This entry determines the share of P replaced by As at which the lattice parameter a of MgP4 (P2_1/c) reaches 5.323 Å, within 0.010 Å, using r2SCAN calculations in VASP. Calculations are available only at the following settings: 0, 12.5, 50, 75 and 100 %.

Starting at 100 % yields 5.376 Å. Too high a value at the very first setting, which lies at one end of the range, leaves settings on one side only. Of these, 50 % is tried next and gives 5.292 Å.

The last two runs, joined by a straight line, point to roughly 68 %. 75 % is the closest setting available and yields 5.329 Å. With that, the result lies within the tolerance, and the search stops after three runs.